The question is at which biaxial strain in the (11-20) plane the maximum zone-centre phonon frequency without LO shift of AlP (wurtzite) reaches 439.9 cm⁻¹. A tolerance of 1.0 cm⁻¹ is allowed. Calculations with LDA in GPAW answer it. The search is limited to the settings -3.6, -2.4, -1.2 and 0 %.

We start at −1.2 %. The result is 447.4 cm⁻¹.

The value lies above the target. The direction is not yet known. So we try 0 %, which gives 440.1 cm⁻¹. This is within the tolerance. The search ends.